Among 10 crystals that contain magnesium, one with a cohesive energy of 3.4 eV/atom (tolerance 0.1 eV/atom) is sought. Candidates are calculated one after the other with RPA@HF in VASP. Before these calculations, all structures were relaxed with AFQMC.

To guide the choice, the table below gives the known mean atomic mass of every candidate.

| candidate | mean atomic mass (u) |
|---|---|
| MgSe (rock salt) | 52 |
| Mg2C (antifluorite) | 20 |
| MgO (zinc blende) | 20 |
| MgSe (zinc blende) | 52 |
| MgS (zinc blende) | 28 |
| MgTe (rock salt) | 76 |
| MgBeC (half-Heusler) | 15 |
| MgO (rock salt) | 20 |
| MgS (rock salt) | 28 |
| MgO (CsCl type) | 20 |

Earlier results for crystals that contain magnesium show that those with a higher mean atomic mass mostly have a lower cohesive energy. This guides the choice of the next candidate.

We start with MgS (rock salt), which gives 3.8 eV/atom.

To bring the value down, we go to a higher mean atomic mass. The candidate MgSe (zinc blende), at 52 u, gives 3.4 eV/atom.

This crystal is the one sought, and the search ends with two runs in total.